For Hf2TiTe2Se4 (P3m1), the biaxial strain in the (0001) plane yielding a volume per atom of 26.161 Å³ to within 0.050 Å³ is sought. r2SCAN+D3(BJ) calculations with VASP are used for this purpose. Only the settings 0, +0.8, +1.6 and +2.4 % were accessible to the calculations.

An initial run at 0 % yields 25.877 Å³. The value obtained so far was too low. Since stretching a crystal usually gives it more volume, the search was moved to +1.6 %, where 26.504 Å³ was obtained.

A straight line through the last two runs reaches the target at about +0.72 %. The nearest available setting, +0.8 %, gives 26.195 Å³. The result falls within the tolerance, and the search was terminated at this point.

All runs described above are listed in the table below in the order in which they were performed.

```
strain (%)  volume per atom (Å³)
0                         25.877
1.6                       26.504
0.8                       26.195
```